Which biaxial strain in the (100) plane gives Cu2P2O7 (C2/m) the wanted in-plane stress

To find the biaxial strain in the (100) plane at which the in-plane stress of Cu2P2O7 (C2/m) is 0.756 GPa, within 0.200 GPa, I ran a series of calculations with PBEsol in VASP 6.6.1. I should add that I can only run the calculations at -1, -0.5, +0.5 and +1 % and at nothing in between.

My starting point was −1 %, and the result there was −1.901 GPa. The value so far was too low, and since more stretching needs more tensile stress, the next setting had to lie on the side that corrects this. I chose +0.5 %, which gave 0.893 GPa. Since this lies within the tolerance, the search was complete after two runs.